### Finding the biaxial strain in the (001) plane that gives ZnSe (zinc blende) a chosen in-plane stress

We look for the biaxial strain in the (001) plane that brings the in-plane stress of ZnSe (zinc blende) to 2.20 GPa, allowing a tolerance of 0.20 GPa. The calculations use r2SCAN in GPAW 26.7.0. Calculations are available only at -3, -1.5, +1.5 and +3 %, so the answer has to be one of these settings.

Starting at -1.5 %, we find -1.31 GPa. Because more stretching needs more tensile stress and the current value is too low, the search moves to +3 %. The result there is 2.24 GPa.

We have thus reached 2.20 GPa within the tolerance, and the search finishes here. If we interpolate between the runs, we find that precisely 2.20 GPa corresponds to about +2.95 %.